Goal: the biaxial strain in the (010) plane at which the minimum direct gap of GaInO3 (C2/m) reaches 1.363 eV, within 0.020 eV. Calculations with PBEsol in Quantum ESPRESSO answer this. Calculations can be run at 0, +1.5, +3 and +4.5 % and at no other settings.

At 0 %, the first run gives 1.666 eV. Since the first run, at an extreme setting, came out too high, settings on only one side are left. Next: +3 %, giving 1.477 eV. A straight line through the last two results meets the target at about +4.8 %, so we run at the nearest available setting, +4.5 %, and get 1.361 eV. With 1.361 eV at +4.5 %, the target is met after three runs.